One at a time, candidates from 10 films with (11-20) faces are calculated with PET-MAD-S 1.6 in UPET 0.3.1 until one shows a surface energy of 0.941 J/m², within 0.090 J/m². The table below lists the mean nearest-neighbour distance of each candidate, taken from calculations made earlier.

```
candidate          crystal structure   film  mean nearest-neighbour distance (Å)
GeSn2Te2Se(11-20)               P3m1  6.4 Å                                 2.73
CaSi2(11-20)                    R-3m  3.8 Å                                 2.52
CdSnBiP(11-20)                   R3m  8.9 Å                                 2.60
ScAlN2(11-20)                  P-6m2  3.5 Å                                 1.94
Li2Mg4CoAu(11-20)               R-3m  4.5 Å                                 2.62
AlGaInP3(11-20)                 P3m1  7.9 Å                                 2.37
HfTiCN(11-20)                    R3m  7.8 Å                                 2.09
Ti2GaC(11-20)               P6_3/mmc  4.6 Å                                 2.21
ZrZnN2(11-20)                   P3m1  4.9 Å                                 1.93
WSi3C4(11-20)                   P3m1  7.8 Å                                 1.85
```

For films with (11-20) faces, previous results indicate that the surface energy is mostly lower where the mean nearest-neighbour distance is larger. The search uses this to select candidates.

1. ScAlN2(11-20) is taken first, with a result of 1.507 J/m².
2. This is too high, so a crystal with a larger mean nearest-neighbour distance comes next: HfTiCN(11-20), with a mean nearest-neighbour distance of 2.09 Å. It gives 3.551 J/m².
3. Contrary to the rule of thumb, the result for HfTiCN(11-20) moved away from the target. The mean nearest-neighbour distance does not settle the matter, so further candidates follow. Since the value is too high, GeSn2Te2Se(11-20) is chosen next for its larger mean nearest-neighbour distance of 2.73 Å. It yields 0.401 J/m².
4. A straight line through the last two results puts the target at a mean nearest-neighbour distance of about 2.62 Å. Among the crystals left, Li2Mg4CoAu(11-20) comes nearest, with 2.62 Å, and it gives 0.891 J/m².

It is thus the crystal that was looked for.